This search covers 13 crystals of space group R-3m. It seeks a maximum zone-centre phonon frequency without LO shift of 653 cm⁻¹ (tolerance 20 cm⁻¹) and calculates it with PBEsol in Quantum ESPRESSO 7.5 for one candidate at a time.

Candidates and their volume per atom, known from earlier calculations:

| candidate | volume per atom (Å³) |
|---|---|
| Na2HCl | 18.3 |
| RbScSe2 | 26.6 |
| MgSiAs2 | 18.7 |
| In2BrCl | 32.3 |
| Cs2CdS2O6 | 17.4 |
| ScAl2InN4 | 10.1 |
| RbLaSe2 | 33.0 |
| ZrTaC2 | 11.7 |
| GaP | 20.2 |
| GaAuO2 | 12.0 |
| Ba2BrN | 28.4 |
| CaHfN2 | 12.8 |
| V2CO | 9.0 |

Guide for crystals of space group R-3m, from earlier results: a larger volume per atom mostly comes with a lower maximum zone-centre phonon frequency without LO shift.

For MgSiAs2, the first candidate, the result is 256 cm⁻¹. That is too low, so a crystal with a smaller volume per atom is next: V2CO, at 9.0 Å³. It gives 785 cm⁻¹. A linear estimate gives a volume per atom of about 11.4 Å³. The closest remaining candidate is ZrTaC2, at 11.7 Å³, with 696 cm⁻¹. A straight line through the last two results puts the target at a volume per atom of about 13.0 Å³. Of those left, CaHfN2 comes nearest (12.8 Å³) and gives 619 cm⁻¹. Below the target. A smaller volume per atom is tried with GaAuO2 (12.0 Å³), which gives 663 cm⁻¹. This is the crystal the search was for, and no further candidate is checked.